Problem: which of 14 point defects in crystals that contain oxygen has a defect formation energy of 10.9 eV within 0.6 eV? The defect formation energy is calculated one candidate at a time with SevenNet-l3i5 in SevenNet 0.13.0. Known outward shift of the neighbours of the candidates (earlier calculations):

| candidate | crystal structure | defect | mean outward shift of neighbours (Å) |
|---|---|---|---|
| La3Al2GaO9 | P-3m1 | La vacancy (site 1 of 2), cell of 44 atoms | 0.137 |
| KNbO3 | P4mm | K vacancy, cell of 29 atoms | 0.026 |
| Mg3Zn2O5 | C2/m | Zn vacancy, cell of 29 atoms | 0.128 |
| GeO2 | P4_2/mnm | O vacancy, cell of 23 atoms | -0.017 |
| NaLiAl2O4 | C2/m | Na-on-Li antisite, cell of 32 atoms | 0.042 |
| NaRhO2 | R-3m | O vacancy, −3% biaxial strain in the (0001) plane, cell of 27 atoms | -0.204 |
| La2Ti2SiO9 | C2/m | Si-on-Ti antisite (site 1 of 2), cell of 28 atoms | -0.147 |
| Zr2HfTiO8 | P-42m | Zr vacancy, cell of 23 atoms | 0.293 |
| IrRuO4 | Cmmm | O vacancy (next to 2 Ir and 1 Ru), −1.5% biaxial strain in the (100) plane, cell of 23 atoms | -0.032 |
| AlIn3O6 | R3 | Al-on-In antisite (site 1 of 3), cell of 40 atoms | -0.175 |
| ZrSn3O8 | Immm | O vacancy (site 3 of 3), cell of 23 atoms | 0.020 |
| ZrHfO4 | Cmmm | Zr vacancy, cell of 23 atoms | 0.192 |
| Si3GeO8 | C2/m | O vacancy (site 1 of 3), cell of 35 atoms | -0.019 |
| HfO2 | P2_1/c | O vacancy (3-fold site), cell of 23 atoms | -0.015 |

In earlier results for point defects in crystals that contain oxygen, the defect formation energy mostly rises with the outward shift of the neighbours: a larger outward shift of the neighbours goes with a higher defect formation energy. The candidates are chosen accordingly.

1. The first candidate is the Al-on-In antisite in AlIn3O6, with a defect formation energy of -2.7 eV.
2. The result falls short of the target. The next candidate has a larger outward shift of the neighbours: the Zr vacancy in ZrHfO4 (0.192 Å), giving 16.0 eV.
3. From a straight line through the two latest results, the outward shift of the neighbours sought is about 0.092 Å, so the Zn vacancy in Mg3Zn2O5, whose outward shift of the neighbours of 0.128 Å is nearest among those remaining, is calculated next. It gives 4.1 eV.
4. A linear estimate gives about 0.165 Å for the outward shift of the neighbours required. Among the candidates not yet calculated, the La vacancy in La3Al2GaO9 is closest at 0.137 Å. Its result is 10.9 eV.

The tolerance is met, and this crystal is the one looked for. The search took four runs.